One at a time, 12 antimony-doped crystals are calculated with r2SCAN+rVV10 in the unnamed code until one gives a maximum gap near the Fermi level of 1.088 eV within 0.080 eV.

Previously calculated values of the distance to the site's neighbours for all candidates are collected in the table that follows.

```
candidate   crystal structure                      defect  mean distance to neighbours (Å)
GaP               zinc blende  Sb-doped, cell of 54 atoms                           2.5373
ZrPtTeS3                 P3m1  Sb-doped, cell of 24 atoms                           2.7357
Ag3SeNO3                  R3c  Sb-doped, cell of 32 atoms                           1.9168
WMo2Te4Se2              P-6m2  Sb-doped, cell of 36 atoms                           2.7172
CdAg2SiS4              Pmn2_1  Sb-doped, cell of 32 atoms                           2.4867
Ti3PbO7                P2_1/m  Sb-doped, cell of 44 atoms                           2.2643
SiBi4Te7                P-3m1  Sb-doped, cell of 48 atoms                           3.1298
Ge4TeSe2S                  Pm  Sb-doped, cell of 32 atoms                           2.7123
ZrSiO4               I4_1/amd  Sb-doped, cell of 36 atoms                           1.9153
PbO                      Pbcm  Sb-doped, cell of 32 atoms                           2.1112
ZnP2                   Pna2_1  Sb-doped, cell of 24 atoms                           2.5202
Al4C3                    R-3m  Sb-doped, cell of 63 atoms                           2.4392
```

Within antimony-doped crystals, previous results link a larger distance to the site's neighbours mostly to a smaller maximum gap near the Fermi level. The next candidate is chosen with this in mind.

1. First in line is Sb-doped WMo2Te4Se2, with a maximum gap near the Fermi level of 0.334 eV.
2. A smaller distance to the site's neighbours is needed, and Sb-doped Al4C3 (2.4392 Å) is calculated next, returning 1.047 eV.

This crystal is the one sought, and the search ends after two runs.